The minimum direct gap of ZnGeN2 (Pna2_1) is to be brought to 1.830 eV, within 0.008 eV, by choosing the strain along [010] under uniaxial stress. Calculations use LDA in CP2K. The geometries used here come from an earlier relaxation with PBE. Only the settings -1.5, 0, +1.5 and +3 % are available for calculation.

The first run, at 0 %, gives 1.796 eV. The value is too low. The direction is not yet known, so a further run is made at -1.5 %. It yields 1.835 eV. This result matches the target of 1.830 eV within the tolerance. The search ends here, after two runs. Interpolation between the runs puts exactly 1.830 eV at about -1.31 %.